### Choosing one of the crystals of space group P3m1 by its maximum zone-centre phonon frequency without LO shift

My aim was to find a crystal among 12 crystals of space group P3m1 with a maximum zone-centre phonon frequency without LO shift of 371.57 cm⁻¹, allowing a deviation of 20.00 cm⁻¹. Each candidate was calculated separately with r2SCAN in the unnamed plane-wave code. For each candidate, the volume per atom is known from earlier calculations, as shown in the following table.

| candidate | volume per atom (Å³) |
|---|---|
| Pb6TeSe5 | 37.149 |
| MgCd5Te6 | 35.046 |
| Ga6As5P | 22.314 |
| Cd8Se3S5 | 26.649 |
| TiWN | 12.088 |
| Si2GeC | 15.220 |
| AlGaIn4As6 | 26.570 |
| InAgAuSn | 22.679 |
| TiTaMoP3 | 15.177 |
| Zn3CdSe4 | 24.194 |
| CdZnS2 | 22.385 |
| Hg3Se2S | 28.389 |

Since earlier results for crystals of space group P3m1 show that a larger volume per atom mostly means a lower maximum zone-centre phonon frequency without LO shift, I used the volume per atom to decide where to look next.

The first candidate I calculated was TiWN, and its maximum zone-centre phonon frequency without LO shift came out as 596.38 cm⁻¹.

Because the result was too high, I looked for a larger volume per atom and chose Ga6As5P at 22.314 Å³. I got 366.13 cm⁻¹.

So this is the crystal I was searching for, and I stopped at this point.